At which biaxial strain in the (100) plane does the mean nearest-neighbour distance of GaInAsP (Pmm2) reach 2.464 Å, within 0.001 Å? Calculations with PBE+D3(BJ) in SIESTA answer this. Only the values -1, -0.5, 0, +0.5 and +1 % can be sampled in the calculations.

The starting point is 0 %. It gives 2.470 Å.

The last value was too high. It is known that stretching a crystal usually moves its atoms apart. This points to -1 % as the next setting. The run gave 2.460 Å.

From a straight line through the last two points, the target lies at about -0.60 %. The run at -0.5 % gives 2.464 Å.

The result is within the tolerance, so the search stops. In total we made three runs.